Finding the biaxial strain in the (0001) plane that gives SiSn (wurtzite) its target mean nearest-neighbour distance

We want the biaxial strain in the (0001) plane at which the mean nearest-neighbour distance of SiSn (wurtzite) comes to 2.634 Å, give or take 0.001 Å, and we are finding it with optB88-vdW in SIESTA. The available settings are -0.5, 0, +0.5 and +1 %, and nothing in between can be run.

The first run, at +1 %, gives 2.661 Å.

So far the result is too high. Since stretching a crystal usually moves its atoms apart, we moved to 0 % next, and that gave 2.643 Å.

Following a straight line through the last two runs, the target should be near -0.50 %. At -0.5 %, the nearest setting available, we get 2.634 Å.

This is close enough to the target of 2.634 Å, and we stop after three runs.